## Adjusting strain along [110] under uniaxial stress to reach a specified mean nearest-neighbour distance in Sr2CuI2O2 (I4/mmm)

Which strain along [110] under uniaxial stress gives Sr2CuI2O2 (I4/mmm) a mean nearest-neighbour distance of 2.5481 Å, to within 0.0010 Å? This is determined by calculations with PBE+D3(BJ) in VASP. Runs are possible at -2.4, -1.6, -0.8 and 0 % only.

A first calculation at 0 % yields 2.5631 Å.

The current value is too high. Since stretching a crystal usually moves its atoms apart, the next run uses −1.6 %, which gives 2.5476 Å. That meets the target of 2.5481 Å. Search complete.